For WMoO6 (P4/mmm), we want a volume per atom of 13.855 Å³ (within 0.020 Å³) and ask which pressure gives it. Calculations with MACE-MPA-0 in MACE 0.3.16 were used to find out. Our choice was restricted to the settings we could actually run, which were 0, 2.5, 5 and 7.5 GPa.

We started at 0 GPa and got 14.337 Å³. Since pressure lowers the volume per atom and our value was too high, it made sense to try 5 GPa next. That run gave 13.997 Å³. The linear estimate from the last two runs is about 7.1 GPa. We used 7.5 GPa, the nearest available setting, which gives 13.841 Å³. That lies within the tolerance of the target, so no more runs are needed.